# Identifying a crystal of specified Young's modulus among crystals that contain vanadium

This search examines 8 crystals that contain vanadium for a Young's modulus of 152.7 GPa, with a tolerance of 10.0 GPa. Each candidate is calculated individually with LDA, using the unnamed code. The formation energy of each candidate is known from earlier calculations and is listed below.

```
candidate,structure,formation energy (eV/atom)
Nb2VB3,I4/mmm,-0.4971
V4N3O,Pm-3m,-1.5023
YScV2O8,I-4,-3.2592
V2Cd2O7,C2/m,-2.1872
Ta2VN3,R32,-1.5304
V4FeCuO12,P-1,-2.2523
V2Mn2O7,C2/m,-2.2442
VPt3,Cu3Au type,-0.4429
```

In earlier results for crystals that contain vanadium, the crystals with a higher formation energy mostly also have a higher Young's modulus. The search makes use of this.

VPt3 is calculated first. Its Young's modulus is 342.1 GPa. As the result exceeds the target, the next candidate should have a lower formation energy. Ta2VN3, at -1.5304 eV/atom, is chosen and yields 628.5 GPa. Contrary to expectation, the result for Ta2VN3 moves away from the target. Since the formation energy does not account for everything, the search is continued. Since the result is too high, the search moves to a lower formation energy. The candidate YScV2O8, whose formation energy is -3.2592 eV/atom, gives 157.3 GPa. The search among the crystals is therefore complete, with this crystal meeting the target of 152.7 GPa.